At which biaxial strain in the (001) plane does the volume per atom of Ge2SiN4 (I-42d) come to 10.875 Å³, within a tolerance of 0.020 Å³? This is established through calculations with MACE-MPA-0 using MACE. Results can be obtained at -2, -1, 0, +1 and +2 %, and at no other settings.

The starting point is 0 %, which gives 11.072 Å³. It is known that stretching a crystal usually gives it more volume. As the value at this stage is too high, the search proceeds to -1 %, which gives 10.969 Å³. According to a linear estimate from the last two runs, the target lies at about -1.9 %. The calculation is carried out at -2 %, the nearest available setting, and produces 10.873 Å³. The value falls within the accepted tolerance, which brings the search to an end after three runs.